Among 12 crystals that contain iron, we look for one with a density of 7.31 g/cm³ within 0.20 g/cm³. The density is calculated for one candidate at a time with PBE in VASP. For all candidates, the mean atomic mass is known in advance, as listed below.

| candidate | mean atomic mass (u) |
|---|---|
| LaFePO (P4/nmm) | 60 |
| MnFe2Co8Ni (Cmm2) | 58 |
| Fe3Ni5Pt2 (C2/m) | 85 |
| K2LiFeF6 (P-3m1) | 25 |
| MnFeCo2Ni2Pt2 (P4/mmm) | 92 |
| Fe3Co2 (C2/m) | 57 |
| LaHfFe4Si4 (C2/m) | 65 |
| Lu2Al3Fe (R-3m) | 81 |
| KTaFeBiO6 (P4mm) | 58 |
| Fe2Co2NiPt (Amm2) | 81 |
| CrFe2CoNi8 (P4/mmm) | 58 |
| FeAg3 (Pmm2) | 95 |

We rely on a trend found in earlier results for crystals that contain iron. A higher mean atomic mass there mostly comes with a higher density. This trend informs which candidate to try. The first calculation, for K2LiFeF6, gives 2.83 g/cm³. Too low a result calls for a higher mean atomic mass. The candidate KTaFeBiO6, at 58 u, gives 5.88 g/cm³. This result is too low, so the next candidate should have a higher mean atomic mass. It is LaHfFe4Si4, with a mean atomic mass of 65 u, and gives 7.33 g/cm³. This crystal meets the target within the tolerance. The search is complete.